Tuning the transverse strain of SiC (R3m) by strain along [1-100] under uniaxial stress

At which strain along [1-100] under uniaxial stress does SiC (R3m) have a transverse strain of -0.275 %? Tolerance 0.030 %. Runs use MACE-MPA-0 in MACE. Settings are limited to -1.5, -0.75, +0.75 and +1.5 %. Other values cannot be run.

At -0.75 % the value is 0.142 %.

+1.5 % is next, because a crystal that is stretched in one direction usually shrinks across it and the value so far is too high. It gives -0.273 %. The result is within the tolerance. The search is finished after two runs.